# Finding the pressure that gives AlBN2 (Amm2) a chosen density

Here the density of AlBN2 (Amm2) should come out at 2.662 g/cm³, within 0.010 g/cm³. The unknown is the pressure. We search for it with rev-vdW-DF2 runs in VASP. We can only run the calculations at 0, 1, 2 and 4 GPa.

A first calculation at 0 GPa gives 2.566 g/cm³. The result so far is too low. Physics gives a guide here: pressure raises the density. Following it, we choose 2 GPa and obtain 2.696 g/cm³.

The target is now bracketed by 0 GPa and 2 GPa. In between lies 1 GPa. There the value is 2.636 g/cm³. The target of 2.662 g/cm³ lies between the results for 1 GPa and 2 GPa. These are neighbouring settings. Neither result is within the tolerance. The closest is 1 GPa, at 2.636 g/cm³. A straight line between the two reaches the target at about 1.4 GPa.